Among 11 crystals of the CsCl type, one with a transverse speed of sound of 2.800 km/s, within 0.080 km/s, was sought. Each candidate was calculated in turn with PBEsol in SIESTA 5.4.2. Earlier calculations had already given the mean nearest-neighbour distance of every candidate. These values are listed below.

| candidate | mean nearest-neighbour distance (Å) |
|---|---|
| TaW | 2.78 |
| VRu | 2.58 |
| AlRh | 2.58 |
| CsBr | 3.66 |
| AlNi | 2.49 |
| TlBr | 3.40 |
| ScRu | 2.75 |
| LaZn | 3.19 |
| NbMo | 2.77 |
| CoGe | 2.50 |
| VMo | 2.64 |

For crystals of the CsCl type, a larger mean nearest-neighbour distance had mostly gone with a lower transverse speed of sound in earlier results, and this was used to decide which candidate to try.

1. LaZn came first and gave a transverse speed of sound of 1.963 km/s.
2. This was too low, so a crystal with a smaller mean nearest-neighbour distance came next: TaW, whose mean nearest-neighbour distance was 2.78 Å. It gave 2.088 km/s.
3. Since the value fell short of the target, AlNi, with its smaller mean nearest-neighbour distance of 2.49 Å, was taken next, giving 3.791 km/s.
4. By a straight line through the last two points, the target lay at a mean nearest-neighbour distance of about 2.66 Å. Among the remaining candidates VMo was nearest (2.64 Å) and gave 2.924 km/s.
5. Being too high, the result pointed to a larger mean nearest-neighbour distance. ScRu (2.75 Å) was calculated next and gave 2.820 km/s.

This one fell within the tolerance and was taken as the result of the search for 2.800 km/s.